Which biaxial strain in the (0001) plane gives VAlC2 (P3m1) a density of 3.64 g/cm³? A deviation of up to 0.01 g/cm³ is accepted. The density is calculated with PBE in VASP 6.6.1. Calculations can be done for -1, 0, +1 and +2 % and for no other setting.

A first calculation at 0 % gives 3.71 g/cm³. The value so far is too high. Since stretching a crystal usually lowers its density, the next setting is +1 %. It gives 3.67 g/cm³. A straight line through the last two runs reaches the target near +1.7 %. The nearest available setting is +2 %, which gives 3.64 g/cm³. That is within the tolerance, so no further run is needed. Total: three runs.